Adjustment of the mean nearest-neighbour distance of TiSi (Pnma) through the pressure

Calculations with PET-OMat-S, performed in UPET 0.3.1, are used to find the pressure that brings the mean nearest-neighbour distance of TiSi (Pnma) to 2.4530 Å within 0.0020 Å. Only the settings 0, 2.5, 5 and 7.5 GPa could be sampled in the runs.

The search is started at 2.5 GPa, which yields 2.4749 Å. Because pressure usually brings the atoms closer together, and the current value is too high, the search was moved to 5 GPa. There, 2.4630 Å was obtained. The last two runs define a straight line that meets the target near 7.1 GPa. The closest setting that can be used is 7.5 GPa, which gives 2.4518 Å. The target value, 2.4530 Å, is thus reached within the tolerance, and the search was stopped.